The aim was to find the biaxial strain in the (10-10) plane at which the mean nearest-neighbour distance of SrGaSiH (P3m1) reached 2.0976 Å within 0.0008 Å. This was determined from SOGGA calculations in VASP 6.6.1. The grid of settings comprised -2.4, -1.2, 0, +1.2 and +2.4 % only.

Starting at 0 %, we obtained 2.0950 Å. The run so far had given a value that was too low. The next setting, +2.4 %, was taken on the side indicated because stretching a crystal usually moves its atoms apart. It yielded 2.0997 Å.

A linear estimate from the last two runs placed the target near +1.3 %, so the next run was made at +1.2 %, the closest available setting. It gave 2.0977 Å. The value was within the tolerance, and the search was complete after three runs.